The task is to find, among 11 crystals of space group Imm2, one with a volume per atom of 24.14 Å³, give or take 0.70 Å³. Each candidate is calculated in turn with PET-OMat-S+D3(BJ) in UPET.

Before any calculation, the mean atomic mass of every candidate is at hand:

```
candidate      mean atomic mass (u)
W2TeS3                        98.58
InB3N4                        25.41
MnZnCdS3                      54.82
AlGa6InSb6As2                 90.03
Al2In5As6P                    79.18
Al2InSbP2                     58.75
GaB3P2N2                      24.01
CsRbTl2BrCl5                  88.43
Cd4HgTe3Se2                  119.10
AgSi2P3                       42.83
B3Sb2As                       58.48
```

The choice of candidates draws on a trend seen in crystals of space group Imm2. There, a higher mean atomic mass mostly goes with a larger volume per atom. The first calculation is for Al2In5As6P. It yields 26.35 Å³. The result is too high. The next pick is Al2InSbP2, with a lower mean atomic mass of 58.75 u. It returns 24.33 Å³. It lies within the tolerance, so this is the crystal that was sought. The search took two runs.